Determination of the strain along [010] under uniaxial stress at which HfTiO4 (Pmmm) attains a prescribed uniaxial stress

This problem asks for the strain along [010] under uniaxial stress that brings the uniaxial stress of HfTiO4 (Pmmm) to -3.202 GPa, within 0.600 GPa. Each run is an r2SCAN calculation in VASP. The settings for which runs can be made are limited to -1.5, -0.75, +0.75 and +1.5 %. Values between or beyond these cannot be calculated.

The search begins at +0.75 %, where the result is 3.139 GPa.

With the value too high, the choice of the next setting follows from physics: more stretching needs more tensile stress. The run at -0.75 % gives -3.240 GPa.

The target is thus met within the tolerance, and the search concludes after two runs.